The target is a longitudinal speed of sound of 4.8 km/s, within 0.1 km/s, and the candidates are 10 crystals that contain nickel. Calculations with MACE-MPA-0 in MACE 0.3.16 are run for one of them at a time.

Before choosing, we list the volume per atom of each candidate, which earlier calculations have already provided.

```
candidate       structure  volume per atom (Å³)
TiFeNi3Pt3          P-4m2                 13.45
AlNiCu               Imma                 12.72
Co6Ni2SiGe3            Pm                 11.40
NiS             rock salt                 13.31
CoNiRu2Si4             Pm                 12.89
NiReBi       half-Heusler                 18.36
NiAg11Sn3Sb            Pm                 19.02
HfFeNi              P-4m2                 14.06
HfCoNiSi2        P4_2/mmc                 13.57
Fe2CoNi              P3m1                 11.62
```

For crystals that contain nickel, earlier results suggest that where the volume per atom is larger, the longitudinal speed of sound is mostly lower. That points us toward the next candidate.

The search begins with NiAg11Sn3Sb, whose longitudinal speed of sound turns out to be 3.1 km/s. Too low. The next candidate, HfFeNi, has a smaller volume per atom of 14.06 Å³ and gives 4.8 km/s. HfFeNi meets the target with 4.8 km/s, after two runs.